# A target density of states near the Fermi level among films with (010) faces that contain antimony

Our search covers 12 films with (010) faces that contain antimony. The target is a density of states near the Fermi level of 0.349 states/eV per atom with a tolerance of 0.020 states/eV per atom. Each step is one calculation with PBEsol in the unnamed plane-wave code.

The mean nearest-neighbour distance of each candidate has been calculated before. These results are collected below.

| candidate | crystal structure | film | mean nearest-neighbour distance (Å) |
|---|---|---|---|
| Y2AlRe2Sb(010) | Amm2 | 8.4 Å | 2.67 |
| In2AuSb3(010) | Imm2 | 14.0 Å | 2.72 |
| AuSn2Sb2(010) | Aea2 | 6.6 Å | 2.74 |
| V2SbTeS(010) | P2_1/m | 11.6 Å | 2.41 |
| Co2SbAs(010) | Cm | 16.4 Å | 2.33 |
| NiSb2(010) | Pnnm | 6.3 Å | 2.48 |
| InAu3BiSb(010) | P2_1/m | 8.2 Å | 2.78 |
| Fe2Sb3As(010) | – | 13 Å, As at the surface | 2.43 |
| Fe2Sb3P(010) | – | 13 Å, P at the surface | 2.38 |
| GaInSb2(010) | Cm | 11.3 Å | 2.88 |
| Nb10Sb6As9P5(010) | – | 8 Å, Sb at the surface | 2.55 |
| Y2Mn2AlSb(010) | Amm2 | 3.9 Å | 2.69 |

Among films with (010) faces that contain antimony, a larger mean nearest-neighbour distance has mostly gone with a lower density of states near the Fermi level in earlier results. This helps us decide which candidate to try.

First in line is Nb10Sb6As9P5(010). The calculated density of states near the Fermi level is 0.553 states/eV per atom. We are above the target, so the next crystal should have a larger mean nearest-neighbour distance. AuSn2Sb2(010) fits, with 2.74 Å, and gives 0.568 states/eV per atom. This is a setback. AuSn2Sb2(010) lands further from the target, contrary to the rule of thumb, which shows that the mean nearest-neighbour distance is not the only factor. We keep searching. We are above the target, so the next crystal should have a larger mean nearest-neighbour distance. GaInSb2(010) fits, with 2.88 Å, and gives 0.350 states/eV per atom. That is close enough to 0.349 states/eV per atom, and the search ends with this crystal.